## The band gap of crystals that contain yttrium and a search for a set value

Goal: a band gap of 0.7 eV, within 0.1 eV, among 15 crystals that contain yttrium. Candidates are calculated singly with PBEsol in VASP 6.6.1. Previous calculations supply the formation energy for all candidates. They are collected in the following table.

```
candidate           structure  formation energy (eV/atom)
Y2Sc3InN6                P3m1                     −1.6063
YCdPb            half-Heusler                     −0.1772
Y2Si2O7                P2_1/c                     −3.3408
LuYAl2O6               P2_1/c                     −3.1759
Y3Sc2InN6               P-3m1                     −1.5803
YCu2Pb                Heusler                     −0.2136
YZnSn                P6_3/mmc                     −0.6030
YAlIn2N4                 P3m1                     −0.6631
Y2ScN3                  P-3m1                     −1.9108
YBi3Se4                 Pm-3m                     −0.5124
YTi2NbO8                  I-4                     −3.1438
Y3AlIn2N6                P31m                     −1.0137
YAl2Ga2InN6                C2                     −0.8816
YAlO3        cubic perovskite                     −3.3433
YAl4N5                   C2/m                     −1.3372
```

Earlier results hold a useful trend for crystals that contain yttrium. Their band gaps mostly fall as their formation energies rise, so a higher formation energy points to a smaller band gap, and this guides the choice.

1. The first candidate is Y2Si2O7, with a band gap of 5.0 eV.
2. Too high, so we move to a higher formation energy. For YCu2Pb, with −0.2136 eV/atom, the result is 0.0 eV.
3. From a straight line through the two latest results, the target lies at a formation energy of roughly −0.6514 eV/atom. We take YAlIn2N4, with −0.6631 eV/atom, and obtain 0.8 eV.

That meets the tolerance. The search ends here after three runs.